### Screening crystals of four elements by band gap

We want a crystal with a band gap of 1.24 eV, within 0.10 eV, from a list of 11 crystals of four elements. Method: PBEsol, program: ABINIT, one candidate per run.

The table below gives the formation energy of each candidate, taken from earlier calculations.

```
candidate   structure  formation energy (eV/atom)
ScAlGaN3         P3m1                     -1.1822
Si2GeSn3N8         Pm                     -0.2580
KAg2PS4         I-42m                     -0.4979
BaSrZr2O6        Pmm2                     -3.3491
Ba3ZrTi2O9      P-3m1                     -3.2671
TiAl2GaO6          R3                     -2.6968
Li2TiGeO5      P4/nmm                     -2.3948
TaNbMoSi6      P222_1                     -0.5948
GaIn4Sb3P2         Cm                     -0.0959
ZrSi2GeO8        Cmm2                     -2.5646
MgInAu2Sn       P-6m2                     -0.3494
```

In earlier results for crystals of four elements, those with a higher formation energy mostly showed a smaller band gap. So we lean on the formation energy when choosing.

1. The first run is BaSrZr2O6, giving 3.26 eV.
2. Since the value exceeds the target, the next candidate is ScAlGaN3, whose formation energy is higher at -1.1822 eV/atom. Its result is 1.30 eV.

This is the crystal we were looking for, found after two runs.